**Band gap across crystals that contain aluminium: search for a target value**

Among 9 crystals that contain aluminium, I searched for one whose band gap is 2.348 eV to within 0.200 eV. Each candidate was calculated separately with WC in Quantum ESPRESSO. Before these calculations, I relaxed all structures with r2SCAN. The table below lists the mean atomic mass of each candidate, which was already known.

| candidate | mean atomic mass (u) |
|---|---|
| Al3GaAs3P (R3m) | 50.8 |
| Sc2AlGaO6 (R3) | 28.3 |
| AlWO4 (Cmmm) | 45.8 |
| Sc3AlCd2O8 (R-3m) | 36.8 |
| AlGaAg2S4 (I-4) | 55.1 |
| Al3GaBiAs3 (R3m) | 73.1 |
| TiMnAlPt (F-43m) | 81.2 |
| AlBN2 (R3m) | 16.5 |
| ScAlO3 (R3c) | 24.0 |

Earlier results for crystals that contain aluminium show that those with a higher mean atomic mass mostly have a smaller band gap. I use this to guide the choice.

I began with AlGaAg2S4, whose band gap I calculated as 1.398 eV.

Since the value falls short of the target, I took Sc3AlCd2O8, whose mean atomic mass is lower at 36.8 u. The result was 2.403 eV.

This is the crystal the search was meant to find, and no further candidates need checking.